Finding the biaxial strain in the (10-10) plane that gives LiNbO3 (R3c) a chosen density

The question here is at which biaxial strain in the (10-10) plane the density of LiNbO3 (R3c) reaches 4.767 g/cm³, within 0.005 g/cm³. We answer it with PBEsol calculations in VASP. The list of possible settings is short: -1.5, -1, -0.5 and 0 %. Nothing outside that list can be run.

A first run at 0 % gives 4.673 g/cm³. Here the physics tells us where to go: stretching a crystal usually lowers its density. Our value is too low, so we step to -1 % and get 4.736 g/cm³.

A straight line through the two most recent points crosses the target at about -1.49 %. Running at the nearest setting, -1.5 %, gives 4.767 g/cm³. That is within the tolerance of the target, so the search ends here.